The task is to pick, from 8 crystals that contain germanium, one with a band gap of 1.094 eV, allowing 0.090 eV either way. The band gap of each candidate is calculated with HLE16 in VASP 6.6.1, one at a time. The structures themselves come from an earlier relaxation with HSE06, not from the method used for the properties. Here are the candidates with their mean atomic mass, which is known in advance.

| candidate | mean atomic mass (u) |
|---|---|
| TiNiGe (half-Heusler) | 59.73 |
| GePb3O4 (I4mm) | 94.78 |
| BeGeN2 (I-42d) | 27.41 |
| Zn2GeSnO6 (R3) | 41.81 |
| Si2GeSn3N8 (Cm) | 42.64 |
| SiGe (P3m1) | 50.36 |
| SiGe2Sn3N8 (Cm) | 45.82 |
| Ge3Sn3N8 (Imm2) | 49.01 |

Earlier results for crystals that contain germanium show that those with a higher mean atomic mass mostly have a smaller band gap. We used this to guide our choice of candidates.

The calculation for Zn2GeSnO6, the first candidate, gives 3.098 eV.

We need to bring the value down, so the next crystal should have a higher mean atomic mass. We pick TiNiGe (59.73 u) and get 0.454 eV.

A linear estimate from the last two results points to a mean atomic mass of roughly 55.39 u. Among the crystals not yet calculated, SiGe is nearest at 50.36 u, and we obtain 1.115 eV.

With this result the crystal meets the requirement, and the search stops.